We sought the biaxial strain in the (0001) plane at which the volume per atom of Hf4C3N (R-3m) reaches 11.97 Å³, within 0.01 Å³, using PET-OMAD-S calculations in UPET. Only the settings -0.5, 0, +0.5 and +1 % can be computed.

At 0 %, the first calculation gave 12.05 Å³. So far the result is too high. It is known that stretching a crystal usually gives it more volume. The search therefore moves to -0.5 %. There the value is 11.97 Å³. This lies within the tolerance of the target value. No further runs are needed.